**Selecting one of the crystals of space group P31m by its shear modulus**

This section looks for a shear modulus of 69.4 GPa among 8 crystals of space group P31m, with a tolerance of 4.0 GPa. Calculations use PET-MAD-S 1.6 in UPET and are done one by one.

Earlier calculations provide the mean nearest-neighbour distance for all candidates. They are listed here.

\begin{tabular}{lr}
\hline
candidate & mean nearest-neighbour distance (Å) \\
\hline
YIn5N6 & 2.171 \\
Ta4CN & 2.161 \\
Sc5AlN6 & 2.050 \\
Sc2AlGa3As6 & 2.481 \\
Mg3Zn6Cd3Se11S & 2.485 \\
Si2SnC & 2.007 \\
Al6P5N & 2.180 \\
B6P5N & 1.806 \\
\hline
\end{tabular}

Earlier data on crystals of space group P31m show a trend. A larger mean nearest-neighbour distance mostly comes with a lower shear modulus.

The search begins with Mg3Zn6Cd3Se11S. The calculated shear modulus is 20.9 GPa. The result falls short of the target. We move to Al6P5N, with a smaller mean nearest-neighbour distance of 2.180 Å, and get 56.1 GPa. Linear estimate: a mean nearest-neighbour distance of about 2.065 Å. Nearest candidate left: Sc5AlN6, with 2.050 Å. Result: 71.1 GPa. This crystal matches the target. No further candidates are needed.